The question is which biaxial strain in its plane brings the band gap of GeSeS (single layer) to 0.902 eV, within 0.010 eV. Calculations with LAK in VASP 6.6.1 answer it. Runs are possible only at -1.5, 0, +1.5 and +3 %.

Run one is at 0 %. It gives 0.752 eV. That is too low. The direction is not yet clear, so a second run follows at +1.5 %. It gives 0.833 eV. A straight line through the last two results points to roughly +2.8 %. The next run uses +3 %, the nearest setting. It yields 0.909 eV. This is close enough to 0.902 eV. The search is complete.

Below is the full list of runs, from first to last.

| strain (%) | band gap (eV) |
|---|---|
| 0 | 0.752 |
| 1.5 | 0.833 |
| 3 | 0.909 |